Finding the strain along [0001] under uniaxial stress at which Ti (P6/mmm) reaches a target transverse strain

To locate the strain along [0001] under uniaxial stress at which Ti (P6/mmm) attains a transverse strain of −0.139 % within 0.030 %, we performed SCAN calculations in GPAW at several settings. Only the settings -1.5, -0.75, +0.75 and +1.5 % are admissible in the runs, which means that the search proceeds over these values alone.

A first calculation at −1.5 % gives a value of 0.279 %. As the current result is too high and a crystal that is stretched in one direction usually shrinks across it, the search continues on the side this indicates, with −0.75 %. That run gives 0.139 %.

A straight line through the last two runs reaches the target at about +0.74 %. The nearest available setting is +0.75 %, and there the calculation gives −0.138 %. With this value inside the tolerance, the search is complete after three runs.